At which pressure does the minimum direct gap of H4CN2O (P-42_1m) come to 4.917 eV, give or take 0.010 eV? We answer this with rVV10 runs in VASP. The available settings are limited to 0, 2, 4 and 6 GPa, and the answer must be sought among these.

Run 1 at 0 GPa gives 4.748 eV. First run was at the edge of the available settings, and the value fell short. That leaves only settings on one side to try. Running 2 GPa next: 4.853 eV.

The linear estimate says about 3.2 GPa. We ran the nearest available setting, 4 GPa, and got 4.918 eV. That is within the tolerance, so the search stops here after three runs.